### Finding the biaxial strain in the (0001) plane that gives TaNbCN (P6_3mc) the wanted mean nearest-neighbour distance

This section asks which biaxial strain in the (0001) plane gives TaNbCN (P6_3mc) a mean nearest-neighbour distance of 2.1935 Å, within 0.0010 Å. Each run is a PET-OMat-S calculation in UPET 0.3.1. The calculations are limited to a fixed set of settings, namely -1.6, -0.8, 0, +0.8 and +1.6 %.

At 0 %, the starting point, the result is 2.1996 Å. It is well established that stretching a crystal usually moves its atoms apart. With the current value too high, the sensible next choice is -0.8 %, and it yields 2.1929 Å. With the result inside the tolerance around the target of 2.1935 Å, the search is complete.